## Search among crystals of space group F-43m for a given minimum direct gap

The task is to find which of 11 crystals of space group F-43m has a minimum direct gap of 5.57 eV, within 0.07 eV. Single-candidate runs with PBE0@PBE in GPAW are used. The calculations used structures previously relaxed with PBE.

The following table gives the mean atomic mass, known beforehand, for every candidate.

<table>
<tr><th>candidate</th><th>mean atomic mass (u)</th></tr>
<tr><td>K2ZrZnO4</td><td>37.35</td></tr>
<tr><td>ZnAl4CdO8</td><td>29.55</td></tr>
<tr><td>BaCaYNbO6</td><td>45.52</td></tr>
<tr><td>CaHfMoO6</td><td>45.61</td></tr>
<tr><td>BaCaYBiO6</td><td>57.13</td></tr>
<tr><td>SnSiO4</td><td>35.13</td></tr>
<tr><td>BaHfMoO6</td><td>56.42</td></tr>
<tr><td>Y4MgZnSe8</td><td>76.93</td></tr>
<tr><td>RbClO4</td><td>30.82</td></tr>
<tr><td>LaTlCdMoO6</td><td>64.76</td></tr>
<tr><td>SrHfMoO6</td><td>50.89</td></tr>
</table>

For crystals of space group F-43m, earlier results indicate that the minimum direct gap is mostly smaller when the mean atomic mass is higher. This is used to select candidates.

First, SrHfMoO6 is calculated, giving 3.78 eV. Too low. Moving to a lower mean atomic mass, RbClO4 (30.82 u) is calculated next and gives 7.80 eV. Linear estimate from the last two points: target at a mean atomic mass of about 41.95 u. Closest remaining candidate: BaCaYNbO6, at 45.52 u. Result: 5.55 eV. With a deviation from 5.57 eV inside the tolerance, this crystal is the one sought.